Which of 16 crystals of space group P3m1 has a minimum optical phonon frequency of 160 cm⁻¹, within 3 cm⁻¹? To answer this, we calculated the minimum optical phonon frequency of the candidates one at a time, with PBE in SIESTA 5.4.2. The bulk modulus of each candidate is known from earlier calculations and is listed in the table below.

| candidate | bulk modulus (GPa) |
|---|---|
| Al4Sb3As | 52 |
| MgZnNF | 81 |
| AlGaInSb3 | 43 |
| CdAg2Sn | 64 |
| ZnHgSe2 | 49 |
| Zn4TeSeS2 | 60 |
| MgCdNF | 68 |
| Hg4SeS3 | 66 |
| ZnSiN2 | 155 |
| Al3Sb2As | 54 |
| La2MgAu2Sn | 55 |
| NiCu2AuSn4 | 89 |
| ZnHgS2 | 58 |
| CdGeN2 | 112 |
| Al3SbAs2 | 60 |
| In2BSb2As | 49 |

For crystals of space group P3m1, previous results indicate that the minimum optical phonon frequency tends to be higher where the bulk modulus is higher, and the choice of the next candidate followed this trend. A first calculation, for NiCu2AuSn4, yielded a minimum optical phonon frequency of 61 cm⁻¹. With the value below the target, we moved to ZnSiN2, whose bulk modulus of 155 GPa is higher, and found 158 cm⁻¹. That matches the target of 160 cm⁻¹, and the search was complete.